### Biaxial strain in the (100) plane as a control on the band gap of Ag2CO3 (P2_1/m)

The aim is to find the biaxial strain in the (100) plane at which Ag2CO3 (P2_1/m) attains a band gap of 0.37 eV, to within 0.01 eV. Calculations with PBEsol in the unnamed plane-wave code provide the answer. We restrict the runs to 0, +1.5, +3 and +4.5 %, and no intermediate settings are computed.

We begin at 0 % and obtain 0.46 eV.

With the first run at the edge of the range and its value too high, every remaining candidate lies on one side. The search turns to +3 % and obtains 0.38 eV. With this result inside the tolerance, the search concludes.